The question is at which share of S replaced by Se the mean nearest-neighbour distance of MgHgS2 (P3m1) reaches 2.551 Å, within 0.006 Å. I answered it with PBEsol calculations in VASP. Keep in mind that runs are only possible at 0, 16.7, 66.7, 83.3 and 100 %, so the answer has to be one of those settings.

The first setting tried is 66.7 %, which gives 2.523 Å.

That's too low, and from one run there's no telling which way to go, so the second run is at 0 %. It gives 2.479 Å.

The value moved away from the target, so 100 %, on the other side, is next. The result is 2.601 Å.

The results at 66.7 % and 100 % bracket the target. Running at 83.3 %, between the two, gives 2.551 Å.

Good enough, as it's inside the tolerance, and the search ends there.